We look for the biaxial strain in the (001) plane at which the mean nearest-neighbour distance of ZnGa2Se4 (I-4) equals 2.4326 Å, allowing a tolerance of 0.0007 Å. The answer comes from calculations with r2SCAN in GPAW 26.7.0. The data set covers the settings -2, -1, 0, +1 and +2 % and no others.

Run one is made at 0 %. It gives 2.4299 Å. The value so far is too low. Since stretching a crystal usually moves its atoms apart, the next setting to try is +1 %, which gives 2.4322 Å. That result is close enough to the target of 2.4326 Å, and no further runs are needed.